To find at which biaxial strain in the (001) plane the mean nearest-neighbour distance of K4Li2AsP (Amm2) comes to 2.936 Å, within 0.004 Å, we ran calculations with optB88-vdW in SIESTA. Runs are possible at -3, -1.5, 0, +1.5 and +3 % and at no other setting.

Starting at 0 %, the calculation gives 2.895 Å. So far the result is too low. It is known that stretching a crystal usually moves its atoms apart, and this points to +1.5 % as the next setting. That run gives 2.917 Å. A straight line through the last two runs reaches the target at about +2.8 %. The nearest available setting is +3 %, which gives 2.937 Å. That result is close enough to 2.936 Å, and the search stops.